Calculations with r2SCAN, performed in GPAW, are used to find the biaxial strain in the (001) plane that brings the band gap of Hf2TiGeO8 (Cm) to 3.46 eV within 0.01 eV. Runs are possible at -0.5, 0, +0.5 and +1 % only, and no other settings were considered.

At +0.5 %, a value of 3.42 eV is obtained. The result falls short of the target. The direction of change cannot be inferred from one run alone, so a second run is made at -0.5 %. It gives 3.50 eV.

The last two runs define a straight line that meets the target near 0.00 %. The closest setting that can be used is 0 %, which gives 3.46 eV. The result therefore agrees with the target of 3.46 eV within the tolerance, so no further runs were made. In total, three runs were required.